Which of 12 films that contain hydrogen has an ionisation energy of 8.7 eV, within 0.1 eV? To answer this, candidates are calculated one after another with r2SCAN in GPAW. Earlier calculations give the following values of band gap for the candidates.

| candidate | crystal structure | film | band gap (eV) |
|---|---|---|---|
| KH2N(100) | P4_2/ncm | 12.4 Å | 2.54 |
| SrCaOsH6(110) | F-43m | 5.2 Å | 2.46 |
| NaLiSiH6(110) | F-43m | 5.0 Å | 2.74 |
| KHF2(100) | I4/mcm | 13.7 Å | 7.82 |
| Li4PH(001) | I4_1/a | 12.1 Å | 1.72 |
| LiH(001) | rock salt | 10.1 Å | 2.88 |
| SrAlSnH(11-20) | P3m1 | 6.7 Å | 0.24 |
| K2HBrO(100) | P2_1/m | 6.3 Å | 3.99 |
| Ge4H(0001) | – | 13 Å, H-capped, H at the surface | 0.29 |
| NaHO(010) | P2_1/m | 6.8 Å | 3.30 |
| MgH2(001) | rutile | 4.5 Å | 3.70 |
| Li2HCl(11-20) | R-3m | 15.0 Å | 4.30 |

For films that contain hydrogen, earlier results show that a larger band gap mostly goes with a higher ionisation energy, and the choice of candidates followed this trend.

1. The first calculation, for NaHO(010), gives 4.4 eV.
2. Since the value is too low, the next candidate is KHF2(100), with a larger band gap of 7.82 eV. Its result is 8.7 eV.

This crystal meets the target within the tolerance, which ended the search after two runs.